**Searching films with (0001) faces for a wanted work function**

This entry searches 12 films with (0001) faces for one with a work function of 4.93 eV, allowing 0.05 eV. I calculate candidates in turn with PBE, using Quantum ESPRESSO 7.5.

The mean nearest-neighbour distance of each candidate is known from earlier calculations and is listed below.

```json
[
  {"candidate": "Co(0001)", "crystal structure": "hcp", "film": "10.1 Å", "mean nearest-neighbour distance (Å)": 2.4466},
  {"candidate": "Tc(0001)", "crystal structure": "hcp", "film": "4.4 Å", "mean nearest-neighbour distance (Å)": 2.5436},
  {"candidate": "LiAg2(0001)", "crystal structure": "P-3m1", "film": "20.6 Å", "mean nearest-neighbour distance (Å)": 2.7617},
  {"candidate": "Cu(0001)", "crystal structure": "–", "film": "13 Å, Cu at the surface", "mean nearest-neighbour distance (Å)": 2.5560},
  {"candidate": "NiRhIr(0001)", "crystal structure": "–", "film": "13 Å, Rh at the surface", "mean nearest-neighbour distance (Å)": 2.5736},
  {"candidate": "Mg2AlAu(0001)", "crystal structure": "–", "film": "8 Å, Al at the surface", "mean nearest-neighbour distance (Å)": 2.7370},
  {"candidate": "GaCu3(0001)", "crystal structure": "P6_3/mmc", "film": "8.5 Å", "mean nearest-neighbour distance (Å)": 2.6091},
  {"candidate": "In(0001)", "crystal structure": "P6_3/mmc", "film": "5.5 Å", "mean nearest-neighbour distance (Å)": 3.3834},
  {"candidate": "NiPdIr(0001)", "crystal structure": "–", "film": "13 Å, Pd at the surface", "mean nearest-neighbour distance (Å)": 2.5927},
  {"candidate": "In3Pd2(0001)", "crystal structure": "P-3m1", "film": "16.9 Å", "mean nearest-neighbour distance (Å)": 2.7864},
  {"candidate": "Pb(0001)", "crystal structure": "hcp", "film": "14.6 Å", "mean nearest-neighbour distance (Å)": 3.4638},
  {"candidate": "Zn(0001)", "crystal structure": "hcp", "film": "9.9 Å", "mean nearest-neighbour distance (Å)": 2.6254}
]
```

For films with (0001) faces, those whose mean nearest-neighbour distance is larger have mostly had a work function that is smaller, according to earlier results. That guides which candidate comes next.

1. Starting with In3Pd2(0001), the work function is 4.06 eV.
2. Below target. The next choice is Co(0001), with a smaller mean nearest-neighbour distance of 2.4466 Å, giving 4.95 eV.

The search is complete after two runs, since this crystal is the one that was looked for.